**Setting the pressure to match a wanted volume per atom for AlGa2InSb4 (Cm)**

This search looks for the pressure that brings the volume per atom of AlGa2InSb4 (Cm) to 28.87 Å³ within 0.10 Å³, using Quantum ESPRESSO 7.5 with PBEsol. Only the following settings are available for runs: 0, 1.5, 3, 4.5 and 6 GPa.

Running at 0 GPa first, we obtain 30.09 Å³. Running 1.5 GPa next gives 29.23 Å³. This setting was chosen because the value was too high and pressure lowers the volume per atom. The last step went the right way but not far enough, so we go further, to 4.5 GPa. It gives 27.87 Å³. The results at 1.5 GPa and 4.5 GPa lie on either side of the target. A run at 3 GPa, between them, gives 28.50 Å³. This search finishes without a setting inside the tolerance. The target of 28.87 Å³ sits between the results of the neighbouring settings 1.5 GPa and 3 GPa. The better of the two is 1.5 GPa, giving 29.23 Å³, and a straight line between them meets the target at roughly 2.2 GPa.